At what biaxial strain in its plane does the minimum direct gap of In6Se5S (single layer) reach 1.67 eV, within 0.03 eV? Calculations with r2SCAN in GPAW 26.7.0 answer this. Only a limited set of settings is available. It consists of -1, 0, +1 and +2 %.

First try: 0 %. This gives 2.04 eV.

That is too high. One run does not show which way to go. So a second run follows at +1 %. It gives 1.85 eV.

The linear estimate from the last two runs is +1.9 %. Nearest to that is +2 %, which gives 1.68 eV.

That is close enough to 1.67 eV. The search stops after three runs.